At what strain along [1-100] under uniaxial stress would the uniaxial stress of Hf2AgIrSn2 (R3m) reach -1.45 GPa, within 0.30 GPa? Calculations with LDA in VASP were used to find out. Only a fixed set of settings was available for the simulations: -1.6, -0.8, +0.8 and +1.6 %.

A first calculation at +1.6 % yielded 2.72 GPa.

With the current value too high, the search drew on a basic fact: more stretching needs more tensile stress. Following it, the next run was made at +0.8 % and gave 1.37 GPa.

The last two runs, joined by a straight line, pointed to roughly -0.87 %. At -0.8 %, the closest setting on offer, the result was -1.43 GPa.

The value was within the tolerance of the target, which ended the search after three runs.